For Ga5In3C6 (Pm), the aim is to locate the share of Ga replaced by Tl at which the volume per atom equals 15.3 Å³ within 0.2 Å³. The runs below were done with PBEsol in VASP 6.6.1. Calculations for this entry are available only at 0, 20, 60, 80 and 100 %.

The first run, at 100 %, gives 18.1 Å³.

Too high at the extreme setting, so the next run moves inward. At 60 % the result is 16.8 Å³.

Taking a straight line through the previous two runs, the target falls at about 14 %, and the closest setting that can be used, 20 %, produces 15.2 Å³.

This result lies within the tolerance, and the search ends.